We want the biaxial strain in the (100) plane at which SiSn (Cm) has a density of 4.51 g/cm³, give or take 0.01 g/cm³. The runs below use PET-OMAD-S in UPET. For this one, runs can be done at -2, -1, 0, +1 and +2 % and nowhere in between.

At 0 % the result is 4.57 g/cm³. At this point the result is too high. The physics helps here: stretching a crystal usually lowers its density. So +1 % is the sensible next step, and it returns 4.51 g/cm³. That meets the target within the tolerance, and the search ends here.